At which share of Se replaced by S does InCuSe2 (I-42d) have a longitudinal speed of sound of 3.926 km/s, to within 0.030 km/s? Calculations with PET-OMat-S in UPET 0.3.1 are used to answer this. Runs are possible only at the following settings: 0, 25, 50, 75 and 100 %.

A first run at 25 % comes out at 3.988 km/s. Next comes 75 %, because the value is too high and one run alone does not tell which way to go. This gives 4.360 km/s. Since the value moved the wrong way, 0 % is tried next, with a result of 3.836 km/s. Neither 0 % nor 25 % is close enough, although these neighbouring settings give results on either side of 3.926 km/s. Of the two, 25 % is closer, at 3.988 km/s. A linear estimate between them reaches the target at roughly 15 %.